Sought: a crystal among 12 crystals that contain aluminium whose Young's modulus is 24.17 GPa, within 6.00 GPa. The Young's modulus is obtained with PET-OMat-S in UPET 0.3.1, for one candidate at a time.

For each candidate, the formation energy had already been calculated. These values are collected in the table below.

```
candidate              formation energy (eV/atom)
AlTlAsP (Pmm2)                            −0.1641
Al3Cu2Ru5 (P2/m)                          −0.1887
Al8As7P (Pmm2)                            −0.4965
Al6SbAs4P (Cm)                            −0.4300
MgAlPt2 (P2_1)                            −0.8939
Al6Pt3Rh (P3m1)                           −0.9625
Al2CuRu (Amm2)                            −0.5010
Ti2AlGa (Cmmm)                            −0.4429
Hf8Al4CN3 (P-3m1)                         −1.0117
Al8CoNi3 (Pm-3m)                          −0.4070
AlInAuAs3 (Cm)                            −0.0958
Al2GaIn3Sb3As3 (P31m)                     −0.1485
```

The choice was guided by earlier results for crystals that contain aluminium, in which the Young's modulus is mostly lower where the formation energy is higher.

Hf8Al4CN3 is calculated first. A Young's modulus of 233.15 GPa is obtained. Since the value is too high, a candidate with a higher formation energy is chosen. Al2GaIn3Sb3As3 (−0.1485 eV/atom) gives 56.09 GPa. A crystal with a higher formation energy is required, as the last value is too high. AlInAuAs3, whose formation energy is −0.0958 eV/atom, yields 23.88 GPa. The target 24.17 GPa is thereby met, so this crystal was taken as the one looked for.